The aim is to find the pressure at which the effective hole mass of H5C9Cl (P-1) reaches 1.732 mₑ, within 0.100 mₑ. This is determined with TASK calculations in VASP 6.6.1. Structural relaxation had been carried out beforehand with r2SCAN+D3(BJ). Runs are available at 0, 2, 4 and 6 GPa and at no intermediate or further settings.

The run at 0 GPa is the first and gives 3.955 mₑ. With the first run at the edge of the range giving too high a value, the search could only move in one direction. 4 GPa was therefore used next and gave 2.046 mₑ.

The change was in the right direction but too small. Going further, to 6 GPa, gives 1.785 mₑ. This is within the tolerance, so the search ends after three runs.